This section determines the strain along [11-20] under uniaxial stress at which the minimum direct gap of GaS (R-3m) reaches 2.746 eV, within 0.020 eV, using TASK calculations in GPAW. A relaxation with HSE06+D3 preceded these calculations and supplied the crystal structures. Calculations are available only at the settings -1.2, 0, +1.2 and +2.4 %.

At 0 %, the initial run gives 3.030 eV. The result lies above the target. Since one run alone does not indicate the direction, a second run follows at +1.2 %, giving 2.877 eV. A linear estimate from the last two results places the target near +2.2 %. The closest setting available, +2.4 %, yields 2.749 eV. The target of 2.746 eV is thereby met within the tolerance, and the search ends after three runs.